**Which of the point defects in crystals that contain vanadium has the wanted change in volume per atom**

Problem: which of 9 point defects in crystals that contain vanadium has a change in volume per atom of 3.00 %, to within 0.10 %? We calculate the change in volume per atom with HISS in the unnamed plane-wave code, one candidate at a time. From earlier calculations we have the following values of distance to the site's neighbours for the candidates.

| candidate | crystal structure | defect | mean distance to neighbours (Å) |
|---|---|---|---|
| CaVO2 | C2/m | Ti-doped, cell of 32 atoms | 2.2233 |
| YVO4 | I4_1/a | Hf-doped, cell of 24 atoms | 1.9624 |
| Ta2VO6 | P4_2/mnm | S-doped, cell of 36 atoms | 2.3127 |
| VPt3 | I4/mmm | 6.67% Au | 2.7957 |
| Sr3V2O8 | R-3m | S-doped, cell of 52 atoms | 2.1356 |
| V3Ni | Pm-3n | Mo-doped, cell of 32 atoms | 2.6975 |
| VRh | P4/mmm | Mn-doped, cell of 32 atoms | 2.5674 |
| V5S4 | I4/m | I-doped, cell of 27 atoms | 2.6364 |
| V3Sn | Pm-3n | 4.17% Mo | 2.8542 |

What we know from point defects in crystals that contain vanadium is that a larger distance to the site's neighbours tends to come with a smaller change in volume per atom. The choice of candidates follows from this.

The first calculation, for Mo-doped V3Ni, gives 0.82 %.

With the value too low, the next choice is Ti-doped CaVO2, which has a smaller distance to the site's neighbours of 2.2233 Å and gives 0.44 %.

Here the trend breaks down: Ti-doped CaVO2 ends up further from the target. We keep in mind that the distance to the site's neighbours is only a rough guide and continue. As the value falls short of the target, the next candidate is chosen with a smaller distance to the site's neighbours. This is Hf-doped YVO4 (1.9624 Å), which yields 3.15 %.

That is too high, so the next candidate has a larger distance to the site's neighbours: S-doped Sr3V2O8, with 2.1356 Å. It gives 2.93 %.

We have found the crystal we were looking for, after four runs.